**Finding the volume per atom that gives Pb (Pm-3m) a chosen pressure**

For Pb (Pm-3m), what volume per atom gives a pressure of -2.0 GPa within 0.3 GPa? Calculations with RPBE, done in VASP, will tell us. Only a fixed set of settings is available for the runs, namely 31.53, 32.965, 34.397, 37.263, 38.696 and 40.13 Å³.

We begin at 32.965 Å³ and obtain 3.2 GPa. The result so far is too high. Since a smaller volume means a higher pressure, the next setting should lie on the side that corrects this, so we ran 34.397 Å³, which gave 1.5 GPa. A linear estimate from the last two runs puts the target at roughly 37.3 Å³. The nearest setting available is 37.263 Å³, and the run there yields -1.0 GPa. The last two runs define a straight line, and it meets the target at about 38.4 Å³. Since 38.696 Å³ is the nearest setting we can use, we run there and find -1.9 GPa. This meets the target within the tolerance, and the search stops here. All together, four runs were made.